The task was to find the share of Ag replaced by Ni at which the mean nearest-neighbour distance of AlAg (R-3m) reached 2.58 Å, within 0.02 Å. This was determined with PBE calculations in the unnamed code. Only the settings 0, 25, 50, 75 and 100 % were available for runs.

The starting point was 25 %. The result was 2.74 Å. This was too high. With only one run, the direction was not yet known, so a second run was made at 75 %. It gave 2.59 Å. That value lay within the tolerance, and the search was closed.